# Biaxial strain in the (0001) plane as a control on the volume per atom of AlInSbP (R3m)

The task is to find the biaxial strain in the (0001) plane at which AlInSbP (R3m) has a volume per atom of 26.997 Å³, to within 0.090 Å³. The calculations use LDA in CP2K. The calculations can be set up for the following settings and no others: 0, +1.5, +3 and +4.5 %.

A first run at +3 % returns 27.559 Å³. It is known that stretching a crystal usually gives it more volume. The value so far is too high, so the next run uses 0 %, with a result of 26.410 Å³. The last two runs define a line that meets the target near +1.5 %. Running at +1.5 %, the nearest setting, gives 26.981 Å³. This meets the target of 26.997 Å³ within the tolerance, and the search stops.